## Matching a set elastic constant C11 among crystals that contain tantalum

Which of 10 crystals that contain tantalum has an elastic constant C11 of 208 GPa, within 10 GPa? The elastic constant C11 is calculated with PET-OMAD-S in UPET, one candidate at a time. Earlier calculations give the following formation energy for the candidates.

```
candidate	formation energy (eV/atom)
HfTaC2 (P4/nmm)	-0.879
TaSi5C6 (R3)	-0.074
TiTaAg2 (P-6m2)	0.183
TaWMo3N5 (P3m1)	-0.652
TaCu (CsCl type)	0.194
TaNbSi2 (R-3m)	-0.206
TaW2 (I4/mmm)	-0.088
ZrTaGe2 (R-3m)	-0.450
ScTaInC (P6_3mc)	-0.616
TiTaN2 (P-3m1)	-1.429
```

Earlier results show a pattern for crystals that contain tantalum. Those with a higher formation energy mostly have a lower elastic constant C11, which guides the next pick.

1. Calculated first, TaNbSi2 has an elastic constant C11 of 231 GPa.
2. Too high. Next comes TaW2, with a higher formation energy of −0.088 eV/atom, giving 379 GPa.
3. TaW2 goes the wrong way despite its formation energy. Other factors count too, and the search continues. As the result is too high, TaCu is taken next, its formation energy of 0.194 eV/atom being higher. The calculation gives 154 GPa.
4. Joining the last two results by a straight line points to a formation energy of about 0.126 eV/atom. Among the rest, TiTaAg2, at 0.183 eV/atom, is closest. Its result is 208 GPa.

The match to 208 GPa identifies this crystal as the one sought. Four runs were made in all.